# Target minimum direct gap in crystals of space group P3m1 that contain sulfur

Which of 13 crystals of space group P3m1 that contain sulfur has a minimum direct gap of 1.47 eV within 0.08 eV? Candidates calculated in turn with PW91 using SIESTA 5.4.2. Table of candidates with mean atomic mass, known in advance:

| candidate | mean atomic mass (u) |
|---|---|
| CdHgS2 | 94 |
| Mg3SeS2 | 36 |
| CdZnS2 | 60 |
| MgCd2S3 | 58 |
| MgCdTeS | 74 |
| Zn6SeS5 | 53 |
| Mg3ZnS4 | 33 |
| Zn2SeS | 60 |
| Cd6SeS5 | 76 |
| Mg2SeS | 40 |
| Mg8SeS7 | 31 |
| Cd3SeS2 | 80 |
| Zn8SeS7 | 52 |

For crystals of space group P3m1 that contain sulfur, earlier results give a trend: where the mean atomic mass is higher, the minimum direct gap is mostly smaller. The choice of candidates follows this.

Began with Mg3ZnS4, which gives 2.76 eV.

Above target. The next candidate, CdZnS2, has a higher mean atomic mass of 60 u and returns 1.43 eV.

CdZnS2 reaches 1.43 eV, which meets the target. Two runs in total.